## Looking through crystals that contain strontium for the target bulk modulus

Which of 10 crystals that contain strontium reaches a bulk modulus of 39.9 GPa, within 5.0 GPa? We compute candidates one by one using PBEsol in VASP.

The table lists the formation energy of every candidate, taken from earlier calculations.

| candidate | structure | formation energy (eV/atom) |
|---|---|---|
| Sr2ZrSnO6 | P4/mmm | -2.85 |
| BaSrO2 | P-6m2 | -2.68 |
| Sr2CaPbO | P4/mmm | -1.55 |
| SrTaO3 | cubic perovskite | -2.98 |
| BaSrHf2O6 | P4/mmm | -3.48 |
| SrHF | P4/nmm | -2.26 |
| Sr2SiCN4 | C2/m | -0.70 |
| K5Sr2Bi3 | I4/mmm | -0.55 |
| SrPH | R3m | -0.78 |
| BaSrPb2O6 | Fm-3m | -1.73 |

Within crystals that contain strontium, earlier results show that a higher formation energy mostly means a lower bulk modulus. The search relies on this rule for these crystals only.

The calculation for Sr2CaPbO, our first pick, gives 49.5 GPa.

Too high. We pick SrPH with a higher formation energy of -0.78 eV/atom and obtain 41.0 GPa.

This crystal is the one the search looks for, so it stops here.